This entry searches 9 sheets that contain selenium for an interlayer binding energy of 0.36 J/m² within 0.01 J/m², calculating one candidate at a time by PBE+D3(BJ) in GPAW.

Earlier calculations give the following values of layer spacing for the candidates.

```json
[
  {"candidate": "In2SeS", "form": "turned 180°, S over In", "layer spacing (Å)": 8.261},
  {"candidate": "NbTeSe", "form": "parallel, Se over a hollow", "layer spacing (Å)": 6.510},
  {"candidate": "SbAsTeSe2", "form": "parallel, Se over Se", "layer spacing (Å)": 10.419},
  {"candidate": "WSeS", "form": "parallel, S over Se", "layer spacing (Å)": 6.837},
  {"candidate": "Ga2TeSe", "form": "turned 180°, Se over a hollow", "layer spacing (Å)": 8.042},
  {"candidate": "Al2TeSe", "form": "parallel, Se over Te", "layer spacing (Å)": 9.000},
  {"candidate": "PtSe2", "form": "turned 180°, Se over Se", "layer spacing (Å)": 6.240},
  {"candidate": "ZrSeS", "form": "turned 180°, S over S", "layer spacing (Å)": 5.987},
  {"candidate": "InSe", "form": "parallel, Se over In", "layer spacing (Å)": 8.326}
]
```

Among sheets that contain selenium, a larger layer spacing has mostly gone with a lower interlayer binding energy in earlier results. I let this guide which candidate to try.

The first candidate is InSe, and its interlayer binding energy comes out as 0.30 J/m². The value falls short of the target. Next comes Ga2TeSe, with a smaller layer spacing of 8.042 Å, and it gives 0.31 J/m². Drawing a straight line through the two latest results, I expect the target at a layer spacing of roughly 6.622 Å. Among those left, NbTeSe, at 6.510 Å, is nearest, and I obtain 0.61 J/m². Since the result lies above the target, I choose a candidate with a larger layer spacing. It is WSeS (6.837 Å), and the result is 0.37 J/m². This crystal meets the target of 0.36 J/m², so the search ends here.